The search concerns ZrAl4C4 (P-3m1) and asks which strain along [1-100] under uniaxial stress brings its mean nearest-neighbour distance to 2.0517 Å, within 0.0003 Å. The answer is obtained from PBE calculations in the unnamed plane-wave code. Calculations are available only at -2, -1, 0, +1 and +2 %.

Starting at −1 %, the calculation gives 2.0436 Å. Because stretching a crystal usually moves its atoms apart, a value that is too low points to 0 % as the next setting. This run gives 2.0502 Å. The target has not yet been reached, although the last step went the right way. The next calculation is carried out beyond the previous setting, at +2 %, giving 2.0516 Å. With this result inside the tolerance, the search is complete after three runs.